Candidates: 17 crystals that contain aluminium. Wanted: a formation energy of -1.18 eV/atom, tolerance 0.09 eV/atom. The formation energy is computed candidate by candidate with PBE in VASP.

Known volumes per atom from earlier calculations, listed by candidate:

| candidate | volume per atom (Å³) |
|---|---|
| AlGa2InCu2O8 (Pm) | 11.2 |
| Al5CoAg2 (P-3m1) | 15.7 |
| AlTl4AgH8 (Cmmm) | 18.4 |
| La2AlNiO6 (P4/mmm) | 11.2 |
| Al2CoMo (P4/mmm) | 13.5 |
| YAlN2 (I4_1/amd) | 12.0 |
| Al2InN3 (R3) | 12.3 |
| YSc2AlN4 (C2/m) | 11.7 |
| Al7Co (Cmmm) | 15.2 |
| AlInSbAs (Pm) | 29.7 |
| TmAl7Fe5 (Imm2) | 14.3 |
| Al2Cu (C2/m) | 14.7 |
| Sr3Al4Fe4 (I-43m) | 21.3 |
| TiAl3N4 (P-43m) | 11.1 |
| NbAlRu2 (P4/mmm) | 14.8 |
| Al2Ni7Ge2 (P-6m2) | 12.4 |
| KTaAl2O6 (P4mm) | 11.8 |

For crystals that contain aluminium, earlier results link volume per atom and formation energy. A larger volume per atom mostly means a higher formation energy. The next candidate is chosen on that basis. Starting candidate: Al7Co, with -0.11 eV/atom. The value is too high, so the search moves to a smaller volume per atom. TiAl3N4 has 11.1 Å³, and its result is -1.22 eV/atom. This is the crystal that was looked for. The search ends here.